At what biaxial strain in the plane normal to [001] does the volume per atom of MgSe (rock salt) come to 21.3 Å³, within 0.1 Å³? Calculations with r2SCAN in the unnamed code answer this. The available settings are limited to 0, +1.48, +2.61 and +4.98 %.

The first calculation is done at +4.98 %. It comes out at 22.0 Å³. Our current value is too high, and stretching a crystal usually gives it more volume. The search therefore moves to +2.61 %, which gives 21.3 Å³. The result falls within the tolerance, so the search is finished after two runs.